Which of 11 crystals that contain nitrogen has a density of 7.2 g/cm³, within 0.1 g/cm³? We answer this by calculating the density of one candidate after another with SevenNet-l3i5 in SevenNet.

The mean atomic mass of each candidate is already known and is listed below.

```
candidate,structure,mean atomic mass (u)
TaNbCN,P3m1,75.0
YSc4In3N8,Pm,45.3
Nb5C2N3,R-3m,53.1
Zn3WN4,Pmn2_1,54.5
Fe3N,P6_322,45.4
Ta2WN3,R32,98.0
Hf2NbAlN4,I-4m2,66.6
Zr2HfTiN4,C2,58.1
Hf4Cr3N7,C2/m,69.1
Hf2SiGe3N8,R-3m,51.1
ZrTiNb2N4,P4mm,47.6
```

For crystals that contain nitrogen, earlier results indicate that the density is mostly higher where the mean atomic mass is higher. This trend guides the search.

As the first candidate, Hf2SiGe3N8 has a density of 7.6 g/cm³. The value is too high. We therefore turn to ZrTiNb2N4, whose mean atomic mass is lower at 47.6 u, and obtain 7.2 g/cm³. With a result matching 7.2 g/cm³, this crystal is the one sought, identified after two runs.